The task is to find, among 12 crystals that contain titanium, one with a transverse speed of sound of 1.82 km/s ± 0.10 km/s. Candidates are calculated one by one with MACE-MPA-0 in MACE. For each candidate, the volume per atom is already known from earlier calculations. The values follow.

```
candidate,volume per atom (Å³)
TiSn3O8 (C222),13.5
LaTiPb (P6_3/mmc),25.8
TiC (zinc blende),13.1
Ba3TiSn2O9 (P4/mmm),14.1
TiPtSi2 (Pmn2_1),14.3
Zr3TiPd4Sn4 (P-43m),21.3
Ti4Al6Co7 (Im-3m),13.5
Ti2TaRuO8 (Immm),11.2
TiGaCo2 (P4/mmm),12.4
ZrTi2MoC4 (C2/m),11.0
TiCo2Mo (Cmmm),13.1
Ti2NbCN2 (Imm2),10.1
```

For crystals that contain titanium, earlier results link volume per atom and transverse speed of sound. A larger volume per atom usually comes with a lower transverse speed of sound. The next candidate is chosen on this basis. The first calculation, for Zr3TiPd4Sn4, gives 2.37 km/s. The value is too high. So the next pick is LaTiPb, whose volume per atom is larger, at 25.8 Å³. It gives 1.85 km/s. This is the crystal sought. The search took two runs.